The question is which of 10 crystals of the WC type has a lattice parameter c of 4.07 Å, within 0.07 Å. The lattice parameter c is calculated with PBEsol in SIESTA, one candidate at a time. For all candidates, the mean atomic mass is available beforehand:

| candidate | mean atomic mass (u) |
|---|---|
| CuRu | 82.3 |
| FeNi | 57.3 |
| GeTe | 100.1 |
| AlN | 20.5 |
| WGe | 128.2 |
| WP | 107.4 |
| TiN | 30.9 |
| CrP | 41.5 |
| MoP | 63.5 |
| InAg | 111.3 |

Earlier results show a trend among crystals of the WC type: the mean atomic mass and the lattice parameter c mostly rise together, so a higher mean atomic mass points to a larger lattice parameter c. The candidates are chosen accordingly.

InAg comes first and gives 4.61 Å.

Since the result exceeds the target, the next choice is CuRu, whose mean atomic mass of 82.3 u is lower. It yields 4.31 Å.

Joining the last two points by a straight line gives about 59.1 u as the mean atomic mass for the target. Among those left, FeNi at 57.3 u is nearest, with a result of 4.05 Å.

FeNi meets the target with 4.05 Å, after three runs.